Finding the thickness of a film with (11-20) faces that gives BN (wurtzite) a chosen minimum direct gap

This example asks at which thickness of a film with (11-20) faces the minimum direct gap of BN (wurtzite) equals 4.50 eV, to within 0.02 eV. We answer it by calculations in VASP with SCAN. These calculations start from structures that had been relaxed with PBE, not with the method used for the values themselves. Calculations are available only at the following settings: 5.1, 7.7, 10.2 and 12.8 Å.

The search begins at 10.2 Å, where the result is 4.84 eV.

The result is too high, but one run says nothing about the direction. A second run at 5.1 Å gives 4.49 eV. The search therefore ends after two runs, since the result is within the tolerance.